## Matching a required effective electron mass within crystals of two elements

I ask which of 9 crystals of two elements has an effective electron mass of 0.266 mₑ, within 0.010 mₑ, and calculate the effective electron mass for one candidate at a time with LAK in VASP 6.6.1. Before these calculations I relaxed the crystal structures with a different method, PBEsol. Earlier calculations give the following values of minimum direct gap for the candidates.

| candidate | structure | minimum direct gap (eV) |
|---|---|---|
| SiGe | R-3m | 1.16 |
| AlN | wurtzite | 5.29 |
| SiGe3 | P-4m2 | 1.23 |
| Si5Sn | I-4m2 | 0.78 |
| BaCl2 | P-62m | 5.15 |
| SiC | P6_3mc | 3.98 |
| Si3N4 | P6_3/m | 5.63 |
| In5Cl9 | R-3c | 3.30 |
| Si3Ge2 | C2/m | 1.39 |

Among crystals of two elements, a larger minimum direct gap has mostly gone with a larger effective electron mass in earlier results. I let this guide which candidate to try. I start with SiC and obtain 0.425 mₑ. Since the result lies above the target, I choose a candidate with a smaller minimum direct gap. It is Si3Ge2 (1.39 eV), and the result is 0.268 mₑ. This is the crystal I was looking for.